We have 8 crystals that contain potassium and want the one with a band gap of 5.5 eV, allowing 0.2 eV. The band gap is calculated with LDA in FLEUR for one candidate at a time. The atomic positions and cell shapes were relaxed with PBEsol first. For every candidate, the mean atomic mass is known in advance. Here are the values:

| candidate | mean atomic mass (u) |
|---|---|
| KGa9Co2 (P6/mmm) | 65 |
| K3LiF4 (Pm-3m) | 25 |
| KCdF3 (cubic perovskite) | 42 |
| K4AlAgSn2 (C2/m) | 66 |
| KAgBr2 (P4/mmm) | 77 |
| KLaTe2 (R-3m) | 108 |
| KPbF3 (cubic perovskite) | 61 |
| KNaF2 (P4/mmm) | 25 |

Earlier results for crystals that contain potassium show that those with a higher mean atomic mass mostly have a smaller band gap. We use this to guide the choice.

The first candidate is KPbF3, and its band gap comes out as 2.6 eV. The value is too low, so we choose K3LiF4, which has a lower mean atomic mass of 25 u. The calculation gives 5.5 eV. That meets the target of 5.5 eV within the tolerance, so this is the crystal we wanted.